### A screen of crystals of space group R-3m by elastic constant C12

Which of 10 crystals of space group R-3m has an elastic constant C12 of 106.34 GPa, within 4.00 GPa? The elastic constant C12 is calculated for one candidate at a time. The calculations use PET-MAD-S 1.6 in UPET.

Earlier calculations give the volume per atom of each candidate. The table lists them.

| candidate | volume per atom (Å³) |
|---|---|
| ScAlN2 | 9.7 |
| Ta4Nb3C7 | 11.2 |
| ScGaAs2 | 19.8 |
| Ta4NbC5 | 11.1 |
| ScTaC2 | 11.8 |
| AlInTe2 | 28.6 |
| ZnGeSe2 | 20.5 |
| YHf2 | 25.1 |
| Hf8C5 | 15.2 |
| ZrZn2AuPd4 | 15.8 |

Among crystals of space group R-3m, a larger volume per atom mostly goes with a lower elastic constant C12. Earlier results show this. We use it to pick the next candidate.

The search begins with ScGaAs2. The elastic constant C12 is 66.90 GPa. The result is below the target. A crystal with a smaller volume per atom is needed. ScTaC2 has a volume per atom of 11.8 Å³, and it gives 104.33 GPa. The value lies within the tolerance. The crystal we wanted has been found.